The aim is to identify which of 14 crystals of space group Pnma has a band gap on the k-point mesh of 2.16 eV, within 0.09 eV. The band gap on the k-point mesh is calculated for one candidate at a time, using PBE+U in VASP. A gap below 0.1 eV counts as zero.

The table below lists the previously calculated volume per atom for each of the candidates.

```
candidate,volume per atom (Å³)
CaFe2O4,10.9
CoRhBO4,9.7
V2TlO4,14.2
EuEr2S4,24.1
RbCrPbO4,17.9
LiNiAsO4,11.0
EuCdNi2Cu3,15.9
LiMnCO4,11.9
CaEuHg,34.4
NdEuZn2Rh2,20.6
GdZnPt,20.3
NdEuTbO4,15.5
LiFeAsO4,11.7
KMnSO4,17.1
```

For crystals of space group Pnma, previous results indicate that the band gap on the k-point mesh is mostly smaller where the volume per atom is larger. The next candidate is chosen on this basis. Starting with EuEr2S4, the result obtained is 1.29 eV. As the result is too low, a candidate with a smaller volume per atom is taken next. For KMnSO4 (17.1 Å³), the calculation gives 1.36 eV. This is too low, so a crystal with a smaller volume per atom is chosen next: LiFeAsO4, with a volume per atom of 11.7 Å³. It gives 2.22 eV. This crystal meets the criterion, and no further candidates need to be examined.